Among 12 crystals of three elements, which one has a density of 6.652 g/cm³, within 0.100 g/cm³? Calculations with PBE in VASP check one candidate at a time. Each candidate's mean atomic mass is known in advance. It is given below.

```
candidate         mean atomic mass (u)
Ga2SnO3 (P-3m1)                   51.0
Ga4SbP3 (P-4m2)                   61.7
Sc3B2N (I4/mmm)                   28.4
Ga3BSb2 (P4/mmm)                  77.2
GeSn3Se (P4mm)                   101.5
Ca2SnF6 (Fm-3m)                   34.8
Sn2Te3Se (P-6m2)                 116.5
ZnInO (P-6m2)                     65.4
WSi4B (P6/mmm)                    51.2
TaSi5B2 (I4/mmm)                  42.9
NaHfIr2 (I4/mmm)                 146.5
ZrPdSi4 (F-43m)                   51.7
```

Earlier results for crystals of three elements show that a higher mean atomic mass mostly goes with a higher density. We use this to choose.

Start with GeSn3Se. The result is 5.743 g/cm³. That is too low. So a crystal with a higher mean atomic mass is next: Sn2Te3Se, with 116.5 u. It gives 6.677 g/cm³. The result meets 6.652 g/cm³. This is the crystal we sought, found after two runs.